Screening crystals of space group Amm2 for a target effective electron mass

This search covers 9 crystals of space group Amm2. The target effective electron mass is 0.20 mₑ, within 0.04 mₑ. Candidates are calculated one after the other with LDA in GPAW. The crystal structures were relaxed beforehand with PBEsol, a different method. Earlier calculations give the minimum direct gap of each candidate. The table lists them.

| candidate | minimum direct gap (eV) |
|---|---|
| K4Ag2BiAs | 1.10 |
| CsNaTa2O6 | 2.47 |
| Al3BAs4 | 0.41 |
| BaTiO3 | 2.35 |
| SrCdS2O8 | 3.24 |
| Li5PS4Cl2 | 2.63 |
| HfGeO4 | 4.33 |
| TiSnPb2S6 | 1.19 |
| Ga3AlN4 | 2.39 |

The choice uses a trend seen before in crystals of space group Amm2. Crystals of this kind with a larger minimum direct gap mostly have a larger effective electron mass.

1. Run 1 is for TiSnPb2S6. It gives 1.13 mₑ.
2. The result is too high. Next is a crystal with a smaller minimum direct gap: Al3BAs4, with 0.41 eV. It gives 0.13 mₑ.
3. The result is too low. Next is a crystal with a larger minimum direct gap: K4Ag2BiAs, with 1.10 eV. It gives 0.22 mₑ.

This is the crystal we were looking for. No further candidate is needed.